### Selecting a crystal with a target minimum direct gap from crystals that contain oxygen

Calculations with PBEsol+D3 in PySCF 2.15.1 are used to search 9 crystals that contain oxygen for one whose minimum direct gap comes to 5.3 eV, allowing a deviation of 0.2 eV, with one candidate calculated at a time. Structural relaxation had been performed earlier with PBEsol, and the resulting crystal structures were used as they were. For all candidates the mean atomic mass is known in advance, as the following table shows.

```
candidate,mean atomic mass (u)
GeO2 (rutile),35
AlBiO3 (cubic perovskite),57
Si2N2O (Cmc2_1),20
SiO2 (rutile),20
Li2O (antifluorite),10
SnO2 (P3_221),50
MgO (rock salt),20
SnO2 (rutile),50
GeO2 (P3_221),35
```

Earlier results for crystals that contain oxygen show that those with a higher mean atomic mass mostly have a smaller minimum direct gap, and this trend guides the choice of candidates.

The first candidate is GeO2 (rutile), and its minimum direct gap is calculated to be 1.4 eV. The result lies below the target, so the next candidate should have a lower mean atomic mass. This is Li2O, whose mean atomic mass is 10 u, and it yields 5.3 eV. This crystal is therefore the one that was sought, and the search ends here.